The task is to find, among 9 tin vacancies, one whose defect formation energy is 2.64 eV, within 0.10 eV. I calculate candidates one by one with r2SCAN in VASP.

Earlier calculations give the outward shift of the neighbours for each candidate, listed below.

| candidate | crystal structure | defect | mean outward shift of neighbours (Å) |
|---|---|---|---|
| Cu2ZnSnS4 | I-4 | Sn vacancy, cell of 31 atoms | −0.06 |
| HfPdSn | half-Heusler | Sn vacancy, cell of 23 atoms | 0.02 |
| HfSn3O8 | Pmmm | Sn vacancy (site 3 of 3), cell of 23 atoms | 0.12 |
| Ge5Sn | Cm | Sn vacancy (site 1 of 2), cell of 35 atoms | −0.37 |
| Mn2AlGaSn2 | P4mm | Sn vacancy (next to 4 Al, 1 Ga and 4 Mn), cell of 23 atoms | −0.04 |
| Si4Ge5Sn3 | P3m1 | Sn vacancy (next to 3 Ge and 1 Si), cell of 35 atoms | −0.74 |
| SiSnC2 | P-4m2 | Sn vacancy, cell of 31 atoms | 0.03 |
| ZrSnSe2S2 | P-4 | Sn vacancy (next to 4 Se), cell of 23 atoms | −0.83 |
| YAuSn | P6_3mc | Sn vacancy, cell of 35 atoms | −0.15 |

Among tin vacancies, a larger outward shift of the neighbours mostly goes with a higher defect formation energy, according to earlier results. That guides which candidate I try.

1. The Sn vacancy in HfSn3O8 goes first, at 13.40 eV.
2. That is too high, so I take a crystal with a smaller outward shift of the neighbours next: the Sn vacancy in ZrSnSe2S2, whose outward shift of the neighbours is −0.83 Å. It gives 2.73 eV.

It falls within the tolerance, so this crystal is the one, found after two runs.